### Share of N replaced by C as a means of setting the maximum gap near the Fermi level of BN (wurtzite)

At which share of N replaced by C does the maximum gap near the Fermi level of BN (wurtzite) come to 4.48 eV, within 0.04 eV? This question is addressed by PBEsol calculations performed with VASP. Runs are available exclusively at 0, 4.17, 6.25 and 12.5 %, and no intermediate settings were examined.

At 12.5 %, the first run returns 3.91 eV.

Because the first run, performed at the limiting setting, fell short of the target, the search is confined to one side, and 6.25 % is evaluated next, yielding 4.48 eV. The target is reproduced within the tolerance, and the search terminates at this point.